With PBEsol in VASP 6.6.1, the mean nearest-neighbour distance of 13 crystals that contain iron is calculated in turn to find one within 0.030 Å of 1.940 Å. Known values of mean atomic mass for the candidates:

| candidate | mean atomic mass (u) |
|---|---|
| Al6FeMo (C2/m) | 39 |
| Fe2Co3Pd3 (R-3m) | 76 |
| Fe3NiB4 (Imm2) | 34 |
| FeSbS (P2_1/c) | 70 |
| FePd3 (R-3m) | 94 |
| FePtB2 (I-4m2) | 68 |
| MnFeW4B4 (P4/m) | 89 |
| Fe3Co2Ni (P-3m1) | 57 |
| FeCoNi3Pd3 (P4mm) | 76 |
| GaFe2Ru (Heusler) | 71 |
| Zr6FeTeS (P-6) | 85 |
| ZrTiFe2Pb2Bi2O12 (C2) | 64 |
| TlFe3Te3 (P6_3/m) | 108 |

Among crystals that contain iron, a higher mean atomic mass mostly goes with a larger mean nearest-neighbour distance, according to earlier results. The search uses this.

Calculated first, FePd3 gives 2.619 Å. This is above the target. A candidate with a lower mean atomic mass should help, and Al6FeMo has one, at 39 u. Its result is 2.641 Å. Al6FeMo does not follow the rule of thumb: its result is further from the target. Other factors besides the mean atomic mass play a part, and the search continues. Since the value is too high, I chose Fe3NiB4, with a mean atomic mass of 34 u, which is lower. The result is 1.947 Å. The search therefore ends here with the crystal sought.